Screening crystals of space group P-3m1 for a target value of the Debye temperature

From 10 crystals of space group P-3m1, a crystal is to be identified whose Debye temperature is 246 K, within 8 K. The Debye temperature is obtained one candidate at a time from r2SCAN calculations in VASP.

The mean nearest-neighbour distance of each candidate is known from earlier calculations and is listed below.

| candidate | mean nearest-neighbour distance (Å) |
|---|---|
| SrMg2Bi2 | 3.0471 |
| Al2SbAs | 2.7088 |
| CaMg2As2 | 2.7276 |
| MgCdS2 | 2.6632 |
| ScGaCu2O4 | 1.8941 |
| GeSn | 2.6255 |
| KTlI2 | 3.5439 |
| SrCd2P2 | 2.7396 |
| Mg3Sb2 | 2.8793 |
| Al2InNi3 | 2.4643 |

The choice is guided by earlier results for crystals of space group P-3m1: where the mean nearest-neighbour distance is larger, the Debye temperature mostly takes a smaller value.

The first crystal calculated is Al2SbAs, with a result of 290 K. To lower the result, the search moves to a larger mean nearest-neighbour distance: Mg3Sb2, with 2.8793 Å, gives 246 K. With 246 K, Mg3Sb2 meets the target of 246 K. In total, two runs were needed.